Searching crystals that contain gallium for a target effective electron mass

Below, 9 crystals that contain gallium are examined one at a time until one has an effective electron mass within 0.02 mₑ of 0.12 mₑ. Each effective electron mass is calculated with PBE in SIESTA. We already have the minimum direct gap of every candidate from earlier calculations. These values are:

| candidate | structure | minimum direct gap (eV) |
|---|---|---|
| Al2GaSb3 | I-4m2 | 0.616 |
| Sr2TaGaO6 | I4/m | 4.024 |
| Ga4N3F3 | C2 | 1.157 |
| ScGaN2 | R-3m | 2.615 |
| Ga4P3F3 | C2 | 0.766 |
| GaAlN2 | R-3m | 2.506 |
| AlGa5In2N8 | Cm | 1.028 |
| LaGa2BO6 | R32 | 1.389 |
| AlGaO3 | R-3 | 3.865 |

In earlier results for crystals that contain gallium, the effective electron mass was mostly larger when the minimum direct gap was larger. The next candidate is chosen with this in mind.

We start with Sr2TaGaO6. Its effective electron mass is 1.36 mₑ.

The value is too high, which points to a smaller minimum direct gap. The next choice, Ga4P3F3 at 0.766 eV, yields 0.13 mₑ.

That matches the target of 0.12 mₑ, so this crystal is the one sought.